Calculations with PBE, run in SIESTA, are used to find the share of La replaced by Sr at which La2AuPt (Amm2) has a lattice parameter c of 11.36 Å to within 0.01 Å. No settings other than 0, 8.33, 12.5 and 25 % are available for calculation.

The search starts at 12.5 %, which gives 11.20 Å.
As the value is too low and the direction is not yet known, the next run is at 25 %. It yields 11.11 Å.
The last step increased the distance from the target. A run at 8.33 %, on the other side, gives 11.24 Å.
The direction is right, the step too small. A run further on, at 0 %, yields 11.37 Å.
That meets the target of 11.36 Å within the tolerance, and the search stops after four runs.
Between the runs, exactly 11.36 Å corresponds to about 0.64 % by interpolation.

Each run mentioned above appears in the following table, earliest first.

```json
[
  {"share replaced (%)": 12.5, "c (Å)": 11.20},
  {"share replaced (%)": 25, "c (Å)": 11.11},
  {"share replaced (%)": 8.33, "c (Å)": 11.24},
  {"share replaced (%)": 0, "c (Å)": 11.37}
]
```